This search looks among 10 crystals that contain manganese for one whose longitudinal speed of sound equals 4.990 km/s, within 0.100 km/s. Candidates are calculated one after the other with PET-OMat-S in UPET 0.3.1. The search is guided by the mean atomic mass, which is known for each candidate and listed here.

| candidate | mean atomic mass (u) |
|---|---|
| MnAlCo2 (P4/mmm) | 49.9 |
| Mn4Ga5Ni (P4/mmm) | 62.7 |
| MnNiTeSe (P3m1) | 80.1 |
| Sr3Mn2O8 (R-3m) | 38.5 |
| MnFe3 (P2/m) | 55.6 |
| SrMnPb2 (I4/mmm) | 139.2 |
| NaMnFeO4 (Imma) | 28.3 |
| MnNi2Sb (P4_2/mmc) | 73.5 |
| MnFe6Co (P4/mmm) | 56.1 |
| MnCd3S4 (Amm2) | 65.1 |

Earlier results for crystals that contain manganese show that those with a higher mean atomic mass mostly have a lower longitudinal speed of sound. The next candidate is chosen with this in mind.

The search begins with MnFe6Co, which gives 5.798 km/s.

The result is above the target. The search therefore moves to a crystal with a higher mean atomic mass, MnNiTeSe (80.1 u), which gives 3.797 km/s.

From the last two points, a straight line predicts a mean atomic mass of roughly 65.8 u. The nearest remaining crystal is MnCd3S4, with 65.1 u. It yields 4.188 km/s.

Since the value is too low, a candidate with a lower mean atomic mass is chosen next. This is Mn4Ga5Ni, whose mean atomic mass is 62.7 u, and its result is 4.848 km/s.

At this point the workflow stops. The rule used to choose candidates, together with the results gathered, places the wanted mean atomic mass between 56.1 u and 62.7 u. None of the candidates not yet computed has a value in that interval, so no further run is started. The nearest result was that of Mn4Ga5Ni, 4.848 km/s.